We seek the biaxial strain in the (001) plane that brings the density of Ba2ZrSnO6 (P4/mmm) to 6.29 g/cm³. The tolerance is 0.02 g/cm³. Calculations use PBE in the unnamed plane-wave code. Calculations are available only at -1.2, 0, +1.2 and +2.4 %.

The search begins at 0 %, with a result of 6.50 g/cm³.

So far the value is too high. The next setting is +2.4 %, chosen because stretching a crystal usually lowers its density. It gives 6.28 g/cm³.

This meets the target of 6.29 g/cm³: at +2.4 %, the value is 6.28 g/cm³. The search took two runs.

Interpolated, the setting for exactly 6.29 g/cm³ is about +2.29 %.